The aim is the biaxial strain in the (001) plane at which MgAl3 (Cmmm) has a maximum zone-centre phonon frequency without LO shift of 262 cm⁻¹, within 3 cm⁻¹. Runs with MACE-MPA-0 in MACE are used to find it. The available settings are limited to -3, -1.5, 0, +1.5 and +3 %.

At 0 %, the first result is 288 cm⁻¹.

Too high, but the direction is not yet known, so the next run is at +3 %. It gives 261 cm⁻¹.

This meets the target of 262 cm⁻¹ within the tolerance, and the search stops after two runs.

Exactly 262 cm⁻¹ would follow at about +2.89 %, by interpolation between the runs.